For WMoS4 (single layer), the biaxial strain in its plane giving a mean nearest-neighbour distance of 2.3873 Å within 0.0007 Å is located with LDA calculations in GPAW. Runs exist for 0, +0.75, +1.5 and +2.25 % and for no other setting.

Starting at +2.25 %, the result is 2.3918 Å. As stretching a crystal usually moves its atoms apart and the result so far is too high, the search moves to +0.75 %, giving 2.3824 Å. From a straight line through the last two results, the target lies at about +1.53 %. We run at +1.5 %, the nearest setting available, and obtain 2.3870 Å. This is within tolerance of the target, and the search ends.